The aim was to find the pressure at which the volume per atom of Ni2SiGe (P2_1/m) reached 12.81 Å³, within 0.03 Å³. Calculations with RPBE in SIESTA 5.4.2 were used to answer this. The workflow allowed runs at 0, 2, 4, 6 and 8 GPa and at no other settings.

The first run, at 0 GPa, gave 13.40 Å³.

Because pressure lowers the volume per atom, a result that was too high indicated which side to search next. The workflow ran 4 GPa and obtained 13.05 Å³.

From the last two runs, a linear estimate placed the target near 6.7 GPa. The nearest available setting, 6 GPa, gave 12.88 Å³.

The direction was right but the distance too short, so 8 GPa was tried next and gave 12.72 Å³.

Between the neighbouring settings 6 GPa and 8 GPa the result crossed the target of 12.81 Å³, but neither setting gave a value within the tolerance, so no setting was found. The closest was 6 GPa at 12.88 Å³. On a straight line between the two results, the target was reached at about 6.9 GPa.